## Finding the pressure at which ScInSeO2 (P2/m) reaches a target lattice parameter b

To determine at which pressure the lattice parameter b of ScInSeO2 (P2/m) comes to 3.29 Å (within 0.01 Å), we performed a series of PET-OMAD-S calculations with UPET. Runs can be carried out only at 0, 5, 10, 15 and 20 GPa, with no intermediate settings.

The search starts at 20 GPa with a result of 3.27 Å. With the current value too low, the choice of the next setting follows from the fact that pressure usually shortens the lattice parameters. Accordingly, 15 GPa is calculated next and yields 3.29 Å. This value is within the tolerance, so the search ends after two runs.